The aim is to find the biaxial strain in the (010) plane at which Na2CaSnO4 (C2/m) has a strain normal to the plane of -0.6 %, within 0.1 %. Each run is a PBEsol calculation in Quantum ESPRESSO. A run can be set up at -1.6, -0.8, +0.8 and +1.6 %, but not at any other setting.

Starting at -0.8 %, the calculation gives 0.3 %. So far the result is too high. It is known that a crystal that is stretched in a plane usually gets thinner across it. This points to +1.6 % as the next setting, which gives -0.6 %. This is within the tolerance, and the search ends after two runs.